In this exercise we look among 9 crystals of space group P-3m1 for one with a density of states near the Fermi level of 0.24 states/eV per atom, within 0.02 states/eV per atom. The density of states near the Fermi level is calculated for one candidate at a time with LDA in GPAW with local orbitals. Before these calculations, all structures were relaxed with a different method, rev-vdW-DF2. We can use the mean atomic mass, which is already known for all candidates, and which the table below lists.

| candidate | mean atomic mass (u) |
|---|---|
| PdReTe4 | 133.84 |
| MoSnS4 | 57.15 |
| Au2Ge2Te5 | 130.80 |
| V2Ge2Te5 | 98.35 |
| B2SbN | 39.35 |
| B2PN | 16.65 |
| VSn2S6 | 53.41 |
| MoSnTe4 | 120.84 |
| Ga2Ge2Te5 | 102.52 |

The choice of candidates is guided by earlier results for crystals of space group P-3m1, in which a higher mean atomic mass mostly comes with a higher density of states near the Fermi level.

The calculation for Au2Ge2Te5, our first candidate, yields 0.41 states/eV per atom.

Since we are above the target, the next candidate should have a lower mean atomic mass. We choose Ga2Ge2Te5, whose mean atomic mass is 102.52 u, and get 0.37 states/eV per atom.

The result lies above the target. Following the rule of thumb, we pick a crystal whose mean atomic mass is lower, namely MoSnS4 (57.15 u), and obtain 0.23 states/eV per atom.

That makes this crystal the one sought, and no further candidates need to be checked.